Search over pressure for a given volume per atom in Mg2Si (antifluorite)

The aim is to find the pressure at which the volume per atom of Mg2Si (antifluorite) comes to 19.5 Å³, within 0.1 Å³, using LDA calculations in GPAW. The accessible settings are limited to 0, 1.5, 3 and 4.5 GPa, and no intermediate values can be run.

Starting at 0 GPa, the result is 20.4 Å³. It is known that pressure lowers the volume per atom. With the current value too high, the search moves to 1.5 GPa, and the run returns 20.0 Å³.

From a linear estimate through the last two runs, the target lies near 3.4 GPa. The run at 3 GPa, the closest available, gives 19.5 Å³. The search is complete, since this value is within the tolerance.